# Matching a wanted longitudinal speed of sound within crystals of two elements

This section looks for a longitudinal speed of sound of 7.519 km/s, within 0.200 km/s, among 14 crystals of two elements. We compute the longitudinal speed of sound of each candidate separately, with PW91 in VASP 6.6.1. We already know the mean atomic mass of every candidate. The values are listed here.

\begin{tabular}{lr}
\hline
candidate & mean atomic mass (u) \\
\hline
HfN (rock salt) & 96.2 \\
AlN (P6\_3/mmc) & 20.5 \\
Bi5Sb3 (R3m) & 176.3 \\
SiGe5 (P-3m1) & 65.2 \\
ScTe (NiAs type) & 86.3 \\
AlAs (zinc blende) & 51.0 \\
FePt3 (Cu3Au type) & 160.3 \\
SiGe (NiAs type) & 50.4 \\
GeSe (rock salt) & 75.8 \\
AlRu (CsCl type) & 64.0 \\
NaBi (P4/mmm) & 116.0 \\
BAs (zinc blende) & 42.9 \\
InN (rock salt) & 64.4 \\
InN (wurtzite) & 64.4 \\
\hline
\end{tabular}

Among crystals of two elements, earlier results link a higher mean atomic mass to a lower longitudinal speed of sound in most cases. This guides the search.

We start with InN (rock salt). The calculated longitudinal speed of sound is 5.899 km/s. Since the result is too low, AlN comes next. Its mean atomic mass of 20.5 u is lower. The calculation gives 10.392 km/s. The last two results suggest, on a straight line, a mean atomic mass of about 48.6 u. So SiGe comes next, with 50.4 u. It gives 4.840 km/s. By a straight line through the last two results, the target needs a mean atomic mass of about 36.0 u. We pick BAs, whose mean atomic mass of 42.9 u is closest. It gives 7.653 km/s. This is the crystal that was looked for. The search took four runs.